At which pressure does the lattice parameter c of CuBiF4 (R-3m) come to 18.0794 Å, within 0.0900 Å? Calculations with PBE in Quantum ESPRESSO answer this. Only the settings 0, 2.5, 5, 7.5 and 10 GPa are available for this search.

At 10 GPa, the first calculation gives 16.8782 Å. The current value is too low. It is known that pressure usually shortens the lattice parameters. This points the search to 7.5 GPa, and the run there gives 17.1857 Å.

By a linear estimate from the last two runs, the target lies at about 0.2 GPa. At the nearest setting, 0 GPa, the result is 18.3520 Å. A straight line through the last two runs reaches the target at about 1.8 GPa. The nearest available setting is 2.5 GPa, and it gives 17.9114 Å. Between the neighbouring settings 0 GPa and 2.5 GPa the result passes 18.0794 Å, yet neither setting reaches the tolerance. The search reports 2.5 GPa as the closest, with 17.9114 Å, and estimates from a straight line that the target lies at about 1.5 GPa.